To find the biaxial strain in the (001) plane at which AlRu (CsCl type) has a density of 8.15 g/cm³ within 0.02 g/cm³, runs at several settings are calculated with revTPSS in VASP. Calculations are available only at -2.4, -1.2, 0, +1.2 and +2.4 %.

At 0 %, the first calculation gives 8.04 g/cm³.

The value found up to this point is too low. Stretching a crystal usually lowers its density, so the search moves to -1.2 %, where the result is 8.14 g/cm³.

This meets the target of 8.15 g/cm³ within the tolerance, which ends the search.